# Selection of a crystal of prescribed density of states near the Fermi level from crystals that contain indium

The target is a density of states near the Fermi level of 0.088 states/eV per atom ± 0.010 states/eV per atom. Among 9 crystals that contain indium, candidates are calculated one by one using LAK (VASP). Structural relaxation was performed with PBEsol before the property calculations. The mean atomic mass of each candidate is known beforehand and listed below.

```
candidate,structure,mean atomic mass (u)
In2SbP,R-3m,95.59
In2Sb2Te4SeS,Imm2,109.46
In2Ni3Pd3Sb2,Pmm2,96.85
In2PN,R3m,68.66
In2SbN,R3m,91.35
KInSeO,Pmm2,62.22
In2AsN,R3m,79.64
Ga4InSbN4,R3m,57.15
Al3InC3,P-6m2,33.11
```

For crystals that contain indium, a higher density of states near the Fermi level is mostly found together with a higher mean atomic mass, according to earlier results. Candidates are chosen accordingly. Starting with In2SbP, the density of states near the Fermi level is 0.396 states/eV per atom. Since the result is too high, the next candidate has a lower mean atomic mass. Ga4InSbN4, with 57.15 u, gives 0.093 states/eV per atom. With this result, the crystal matching the target of 0.088 states/eV per atom is found.